We determine the strain along [100] under uniaxial stress at which the volume per atom of CoB (Pnma) reaches 7.313 Å³ to within 0.007 Å³, using LDA calculations in VASP 6.6.1. No settings other than -3.6, -2.4, -1.2 and 0 % were included in the calculations.

An initial run at -1.2 % yields 7.329 Å³. The present value is too high. Because stretching a crystal usually gives it more volume, the appropriate next setting is -3.6 %, and this yields 7.262 Å³. With the target bracketed by -3.6 % and -1.2 %, the next calculation is performed at -2.4 %, giving 7.295 Å³. The target of 7.313 Å³ is bracketed by the neighbouring settings -2.4 % and -1.2 %, but both results lie outside the tolerance. The best available setting is -1.2 %, which gives 7.329 Å³, and a straight-line interpolation puts the target at approximately -1.8 %.